Which of 12 crystals that contain carbon has a density of 5.710 g/cm³, within 0.300 g/cm³? The density is calculated with PBEsol in Quantum ESPRESSO 7.5, one candidate at a time. The following table gives the known mean atomic mass of every candidate.

```json
[
  {"candidate": "Nb3Ru3CN5 (P4mm)", "mean atomic mass (u)": 55.3},
  {"candidate": "HfTaMoC3 (P-3m1)", "mean atomic mass (u)": 81.9},
  {"candidate": "TiTaNbC3 (P-3m1)", "mean atomic mass (u)": 59.6},
  {"candidate": "Ti3CN2 (I4/mmm)", "mean atomic mass (u)": 30.6},
  {"candidate": "NbSiCN (R3m)", "mean atomic mass (u)": 36.8},
  {"candidate": "Ti2CN4 (P-3m1)", "mean atomic mass (u)": 23.4},
  {"candidate": "SiPb2C (Cm)", "mean atomic mass (u)": 113.6},
  {"candidate": "Ti4C3N (Pm-3m)", "mean atomic mass (u)": 30.2},
  {"candidate": "CoCN2 (P6_3/mmc)", "mean atomic mass (u)": 24.7},
  {"candidate": "TaNb7C4N4 (C2)", "mean atomic mass (u)": 58.5},
  {"candidate": "TiTa2C3 (I4/mmm)", "mean atomic mass (u)": 74.3},
  {"candidate": "Sc3GaC (Pm-3m)", "mean atomic mass (u)": 43.3}
]
```

Earlier results for crystals that contain carbon show that those with a higher mean atomic mass mostly have a higher density. This guides the choice of candidates.

1. The first candidate is TaNb7C4N4, with a density of 8.875 g/cm³.
2. Above target, so the search moves to Ti4C3N, with a lower mean atomic mass (30.2 u), and obtains 5.155 g/cm³.
3. The last two results, on a straight line, place the target near a mean atomic mass of 34.4 u. We take NbSiCN, the closest of the rest at 36.8 u, and obtain 6.519 g/cm³.
4. A straight line through the last two results puts the target at a mean atomic mass of about 32.9 u. Of the remaining crystals, Ti3CN2 comes nearest (30.6 u) and gives 5.358 g/cm³.

With four runs completed, the results and the guiding rule narrow the mean atomic mass of the wanted crystal to the range from 30.6 u to 36.8 u. The candidate list contains no untried crystal in this range, so the search ends here. The nearest result was 5.358 g/cm³, for Ti3CN2.